The strain along [010] under uniaxial stress is sought at which the uniaxial stress of Si5Ge3 (Cmm2) reaches −1.10 GPa, within 0.20 GPa. This is answered by calculations with MACE-MPA-0 in MACE. The runs are limited to -1.6, -0.8, +0.8 and +1.6 %.

At +1.6 %, a first value of 1.83 GPa is obtained. −0.8 % is chosen next. The reason is that the current value is too high and more stretching needs more tensile stress. The run at −0.8 % gives −0.96 GPa. This lies within the tolerance of the target. The search is finished after two runs.